**Adjusting the biaxial strain in the (0001) plane to obtain a target density for Te (P3_221)**

The question addressed here was at which biaxial strain in the (0001) plane the density of Te (P3_221) would equal 6.703 g/cm³ to within 0.020 g/cm³. It was answered with PBE+D3(BJ) calculations in VASP. The grid of settings comprised -2, -1, 0, +1 and +2 % only.

At 0 %, the initial calculation yielded 6.616 g/cm³.

The run so far had given a value that was too low. The next setting, -1 %, was taken on the side indicated because stretching a crystal usually lowers its density. It yielded 6.696 g/cm³. The result met the target of 6.703 g/cm³ within the tolerance, so no further runs were made.